**Target band gap among crystals of space group Cmcm that contain oxygen**

This search looked among 10 crystals of space group Cmcm that contain oxygen for one with a band gap of 4.99 eV, within 0.09 eV, calculating one candidate after another with HSE06 in VASP 6.6.1. The crystal structures had been relaxed with PBE beforehand. The table below lists the known mean atomic mass of each candidate.

| candidate | mean atomic mass (u) |
|---|---|
| LiH2ClO | 12 |
| NaHO | 13 |
| MnSO4 | 25 |
| TaSbO5 | 55 |
| TaNbO5 | 51 |
| NbAsO4 | 39 |
| MgSeO4 | 28 |
| VAsO4 | 32 |
| CdSeO4 | 43 |
| TaAsO4 | 53 |

Previous results for crystals of space group Cmcm that contain oxygen indicated that the band gap mostly fell as the mean atomic mass rose, those with a higher mean atomic mass having a smaller band gap. The search followed this.

1. The calculation for TaAsO4, taken first, gave 2.91 eV.
2. Being too low, the result pointed to a lower mean atomic mass. VAsO4 (32 u) was calculated next and gave 2.97 eV.
3. The value was below the target. A lower mean atomic mass was needed, and LiH2ClO, at 12 u, gave 6.82 eV.
4. A linear estimate from the last two results pointed to a mean atomic mass of about 22 u. The nearest remaining candidate was MnSO4 (25 u), which gave 5.01 eV.

Its result matched 4.99 eV within the tolerance, which made it the crystal looked for.